**Among cadmium-doped crystals, a crystal with the right change in volume per atom**

Among 10 cadmium-doped crystals, the search looks for one whose change in volume per atom comes to 2.30 %, give or take 0.08 %, calculating candidates one by one with PBE in the unnamed plane-wave code.

For every candidate, the distance to the site's neighbours is known from previous calculations, as the following table shows.

```json
[
  {"candidate": "ScInSi2O7", "crystal structure": "C2", "defect": "Cd-doped, cell of 44 atoms", "mean distance to neighbours (Å)": 2.354},
  {"candidate": "Ga6Sb2AsP3", "crystal structure": "C2", "defect": "Cd-doped, cell of 36 atoms", "mean distance to neighbours (Å)": 2.643},
  {"candidate": "Sc3InN4", "crystal structure": "P4/mmm", "defect": "Cd-doped, cell of 32 atoms", "mean distance to neighbours (Å)": 2.366},
  {"candidate": "NaAu2", "crystal structure": "cubic Laves", "defect": "Cd-doped, cell of 24 atoms", "mean distance to neighbours (Å)": 3.315},
  {"candidate": "Al2In2AsP3", "crystal structure": "Pmm2", "defect": "Cd-doped, cell of 32 atoms", "mean distance to neighbours (Å)": 2.578},
  {"candidate": "Sc4In3N7", "crystal structure": "C2/m", "defect": "Cd-doped, cell of 28 atoms", "mean distance to neighbours (Å)": 2.407},
  {"candidate": "AlGaIn2N4", "crystal structure": "I-4", "defect": "Cd-doped, cell of 32 atoms", "mean distance to neighbours (Å)": 2.218},
  {"candidate": "KFeTe2", "crystal structure": "C2/c", "defect": "Cd-doped, +3% biaxial strain in the (010) plane, cell of 32 atoms", "mean distance to neighbours (Å)": 2.830},
  {"candidate": "AlIn3As4", "crystal structure": "P-43m", "defect": "Cd-doped, cell of 32 atoms", "mean distance to neighbours (Å)": 2.661},
  {"candidate": "Ga4In2Sb5P", "crystal structure": "Pm", "defect": "Cd-doped, cell of 24 atoms", "mean distance to neighbours (Å)": 2.772}
]
```

For cadmium-doped crystals, previous calculations show that those with a larger distance to the site's neighbours usually have a smaller change in volume per atom, and the search makes use of this trend.

The search starts with Cd-doped Ga6Sb2AsP3, which gives 0.87 %. Since the value is below the target, the search moves to a crystal with a smaller distance to the site's neighbours, namely Cd-doped AlGaIn2N4 (2.218 Å), which gives 2.28 %. The result sits close enough to the target to settle the matter, and the search ends with this crystal after two runs.